Which of 11 films that contain nitrogen has a band gap of 2.51 eV, within 0.10 eV? I calculate the band gap one candidate at a time with r2SCAN+rVV10 in the unnamed code. Earlier calculations supply the following mean nearest-neighbour distances for the candidates.

| candidate | crystal structure | film | mean nearest-neighbour distance (Å) |
|---|---|---|---|
| Al2PN(11-20) | P3m1 | 7.0 Å | 1.96 |
| AlGa3PN3(010) | Cm | 6.7 Å | 1.92 |
| ScAlN2(010) | Pna2_1 | 3.4 Å | 1.84 |
| ZrZnN2(11-20) | P3m1 | 9.8 Å | 1.97 |
| ZnMoN2(11-20) | P6_3/mmc | 5.8 Å | 1.92 |
| LaY4N5(11-20) | R-3m | 3.5 Å | 2.17 |
| ScN(110) | zinc blende | 6.8 Å | 2.03 |
| ZrHfTiN3(010) | Imm2 | 4.5 Å | 2.14 |
| ZrTi5N6(100) | C2/m | 12.8 Å | 2.09 |
| Y2ScGaN4(11-20) | R3m | 4.9 Å | 2.10 |
| MgCN2(11-20) | P6_3/mmc | 6.5 Å | 1.44 |

Earlier results for films that contain nitrogen show that those with a larger mean nearest-neighbour distance mostly have a smaller band gap. I use this to guide the choice.

The search begins with ZrTi5N6(100), with a band gap of 0.00 eV. Since the value falls short, I move to a smaller mean nearest-neighbour distance and choose MgCN2(11-20) (1.44 Å). The result is 3.83 eV. The result is above the target. Next is AlGa3PN3(010), whose mean nearest-neighbour distance is larger at 1.92 Å. It gives 2.00 eV. A linear estimate places the target at about 1.79 Å in mean nearest-neighbour distance. Among the remaining crystals, ScAlN2(010) (1.84 Å) is nearest. Its result is 2.42 eV. It matches the target of 2.51 eV, and I stop after four runs.